We want the band gap of BP (zinc blende) to be 0.87 eV, within 0.02 eV. The question is which biaxial strain in the (001) plane gives this. Calculations with AM05 in Elk 10.4.9 answer it. Structure relaxation was done earlier, with PBE. Calculations are available only at 0, +0.8, +1.6 and +2.4 %.

First, a run at 0 %. This gives 1.16 eV. Since the first run sits at the end of the range and gives a value that is too high, only one direction is open. We try +1.6 %. This gives 0.86 eV. The result lies within the tolerance. We are done after two runs. The exact target of 0.87 eV would lie at about +1.547 %, by interpolation between the runs.